For TaNbCN (P3m1), we look for the strain along [0001] under uniaxial stress that gives a Fermi velocity of 3.696 ×10⁵ m/s (within 0.004 ×10⁵ m/s). Calculations with PBEsol in GPAW will tell us. Runs are possible at -1.5, -0.75, 0, +0.75 and +1.5 %, and at no other setting.

We start at 0 %. The result is 3.750 ×10⁵ m/s. That is too high. One run does not tell us which way to go. So we make a second run, at +0.75 %. It gives 3.769 ×10⁵ m/s. Fit a straight line to the last two points. The target falls at roughly −2.13 %. So we run at −1.5 %, the nearest setting. We get 3.699 ×10⁵ m/s. This is close enough to the target of 3.696 ×10⁵ m/s. We stop here.